Which of 9 crystals that contain tantalum had a density of states near the Fermi level of 0.33 states/eV per atom, within 0.05 states/eV per atom? To find out, we calculated the density of states near the Fermi level of one candidate at a time, using PBEsol in FLEUR MaX-R8.1.

The mean atomic mass of each candidate was known beforehand and is listed below.

```
candidate  structure  mean atomic mass (u)
TaNbC           P3m1                    95
TaNbC2        P4/nmm                    74
TaVN            P3m1                    82
Ta3MoN2         P3m1                   111
TaPtSi2       Pmn2_1                   108
Ti2TaW       Heusler                   115
TaVWC2           R3m                    88
TiTa            Cmmm                   114
Ta2AlCu         Pmmm                   113
```

Among crystals that contain tantalum, a higher mean atomic mass had mostly gone together with a higher density of states near the Fermi level in earlier results. This pattern helped us decide which candidate to try. We began with Ti2TaW and obtained a density of states near the Fermi level of 1.77 states/eV per atom. Since the value was too high, the next candidate needed a lower mean atomic mass. We took TaNbC2 (74 u), which gave 0.34 states/eV per atom. Since this matched the target of 0.33 states/eV per atom closely enough, we had found the crystal we wanted.